A survey of point defects in crystals that contain antimony in pursuit of a target defect formation energy

The task is to find, among 12 point defects in crystals that contain antimony, one whose defect formation energy equals 1.78 eV to within 0.10 eV. Candidates are calculated one after another with PET-OMat-S, using UPET 0.3.1.

For each candidate, the maximum shift of a host atom is already known from previous calculations:

| candidate | crystal structure | defect | max. shift of a host atom (Å) |
|---|---|---|---|
| GeSb4Te4 | P-3m1 | Sb-on-Ge antisite, cell of 36 atoms | 0.1 |
| ScBiSb2Te6 | – | Te vacancy (site 4 of 6), sheet, cell of 19 atoms | 0.5 |
| AlGa2Sb3 | P3m1 | Sb vacancy (site 2 of 6), cell of 35 atoms | 0.5 |
| BaPd2BiSb | Pmm2 | Bi vacancy (4-fold site), cell of 29 atoms | 0.1 |
| AlGa3InSb5 | R3m | Al-on-Ga antisite (site 2 of 3), cell of 30 atoms | 0.0 |
| Li3Zn2SbO6 | C2/m | Li vacancy (site 1 of 2), cell of 35 atoms | 0.3 |
| Ga2SbP | P-4m2 | P-on-Ga antisite, cell of 32 atoms | 0.2 |
| GaIn4Sb5 | I-4 | In vacancy, cell of 29 atoms | 0.5 |
| RbGaSbH | P3m1 | Ne interstitial, cell of 37 atoms | 0.3 |
| NbSbO4 | Pna2_1 | Sb vacancy, cell of 47 atoms | 1.1 |
| Mg2CuAgSb2 | R3m | Sb-on-Ag antisite, cell of 24 atoms | 0.3 |
| AlInSbAs | P3m1 | Sb-on-As antisite (next to 4 In), cell of 36 atoms | 0.2 |

Earlier results for point defects in crystals that contain antimony show that those with a larger maximum shift of a host atom mostly also have a higher defect formation energy, and this guides the choice among the candidates.

The first candidate is the Sb vacancy in AlGa2Sb3, whose defect formation energy comes out as 2.62 eV.

The result exceeds the target, and the search turns to a smaller maximum shift of a host atom. The choice is the Li vacancy in Li3Zn2SbO6, at 0.3 Å, which yields 3.66 eV.

Here the rule of thumb fails: the Li vacancy in Li3Zn2SbO6 moves the result away from the target, showing that the maximum shift of a host atom does not tell the whole story. The search carries on. Since the value is too high, the next candidate should have a smaller maximum shift of a host atom. The Al-on-Ga antisite in AlGa3InSb5, with 0.0 Å, gives −0.01 eV.

The result falls short of the target, and the search turns to a larger maximum shift of a host atom. The choice is the P-on-Ga antisite in Ga2SbP, at 0.2 Å, which yields 1.73 eV.

This crystal is therefore the one sought, and the search ends here.